## Finding the biaxial strain in the (001) plane that sets the density of SrTe (rock salt)

The goal is a density of 4.60 g/cm³ for SrTe (rock salt), within 0.02 g/cm³. We vary the biaxial strain in the (001) plane and calculate with SevenNet-0 in SevenNet. Calculations are available only at -1.5, 0, +1.5 and +3 %.

Run one uses 0 % and gives 4.69 g/cm³. So far the value is too high. The next setting is +1.5 %, chosen because stretching a crystal usually lowers its density. It gives 4.59 g/cm³. The target is reached within the tolerance. In total, two runs were made.